Matching a chosen refractive index within crystals that contain niobium

This search goes through 9 crystals that contain niobium one at a time, calculating the refractive index with PBE in Quantum ESPRESSO, until one reaches 1.749 within 0.030. Before these calculations, all structures were relaxed with PBEsol.

Values of band gap already calculated for the candidates:

```
candidate  structure  band gap (eV)
Li2NbAgS4      P-42m            2.1
NbCu3Te4       P-43m            0.9
RbNbO3          Amm2            2.2
NaLiNb2O6         R3            3.2
NbCu3Se4       P-43m            1.4
SrNb2O6       P4/mmm            1.6
LiNbO3           R3c            3.5
KNbO3           Amm2            2.0
Li3NbS4        P-43m            2.8
```

As a guide: in earlier results for crystals that contain niobium, a larger band gap usually came with a lower refractive index.

A first run on Li2NbAgS4 returns a refractive index of 1.924. Since that is too high, Li3NbS4 is run next for its larger band gap (2.8 eV). It gives 1.762. That is the one. Two runs in all.